# A search for maximum zone-centre phonon frequency without LO shift among crystals that contain cadmium

Among 10 crystals that contain cadmium, which one reaches a maximum zone-centre phonon frequency without LO shift of 139.66 cm⁻¹, within 8.00 cm⁻¹? Calculations with r2SCAN+rVV10 in the unnamed plane-wave code go through them one at a time.

For every candidate, earlier calculations provide the mean nearest-neighbour distance, listed below.

| candidate | mean nearest-neighbour distance (Å) |
|---|---|
| Cd3Pd (Cu3Au type) | 2.952 |
| LiCd2P2 (I4/mmm) | 2.687 |
| Cd2SeS (P4/nmm) | 2.704 |
| MgCdS2 (P3m1) | 2.469 |
| CdZnS2 (P3m1) | 2.377 |
| CdPbI4 (P3m1) | 3.117 |
| Cd2TeSe (R3m) | 2.688 |
| Zn2Cd2SeS3 (P3m1) | 2.407 |
| CdAg (CsCl type) | 2.876 |
| La2MnCdO6 (R-3) | 2.027 |

Among crystals that contain cadmium, a larger mean nearest-neighbour distance has mostly gone with a lower maximum zone-centre phonon frequency without LO shift in earlier results. That is used here to pick candidates.

Candidate one is Cd2TeSe, and it gives 177.64 cm⁻¹.

Above target. Next is Cd2SeS, chosen for its larger mean nearest-neighbour distance (2.704 Å), and it gives 267.01 cm⁻¹.

Contrary to the rule of thumb, Cd2SeS moved the result away from the target. Other factors besides mean nearest-neighbour distance are at work, so the search continues. Since the value was too high, the next candidate needed a larger mean nearest-neighbour distance. CdAg, at 2.876 Å, was run and gave 136.89 cm⁻¹.

This crystal meets the target, so the search is done.